### A density to order: choosing from crystals of space group P2/m

My aim was a crystal with a density of 10.421 g/cm³, within 0.200 g/cm³, chosen from 10 crystals of space group P2/m. I calculated each candidate's density in turn with PBEsol in VASP 6.6.1.

The table gives the mean atomic mass of each candidate, which I knew beforehand:

```
candidate  mean atomic mass (u)
YSc4InN6                   39.0
TaNbAs4                    95.6
Cr7W                       68.5
BaSrP4O12                  30.0
Na4ScNbN4                  28.6
SrFeAgO3                   49.9
FeNiPd2                    81.8
CoNiPdPt                  104.8
Hf3Ti5N8                   55.4
AlCuAg2                    76.6
```

Among crystals of space group P2/m, earlier results suggest that a higher mean atomic mass mostly goes with a higher density. That gave me a way to choose.

1. The first candidate is YSc4InN6, and its density comes out as 5.419 g/cm³.
2. Falling short of the target, I turned to a crystal with a higher mean atomic mass, FeNiPd2 at 81.8 u. It gives 10.467 g/cm³.

This is the crystal I was looking for, and the search ends after two runs.